Target uniaxial stress of HfAl (WC type) and the corresponding strain along [1-100] under uniaxial stress

The aim is to establish, by PET-OMat-S calculations in UPET 0.3.1, the strain along [1-100] under uniaxial stress at which the uniaxial stress of HfAl (WC type) equals 1.9 GPa to within 0.2 GPa. For this study, calculations are possible at -2, -1, +1 and +2 % and at no other setting.

A first calculation at +1 % yields 0.8 GPa. The result stands too low, and more stretching needs more tensile stress. On that basis +2 % is chosen next and gives 1.8 GPa. That is close enough to the target, and the search stops at this point.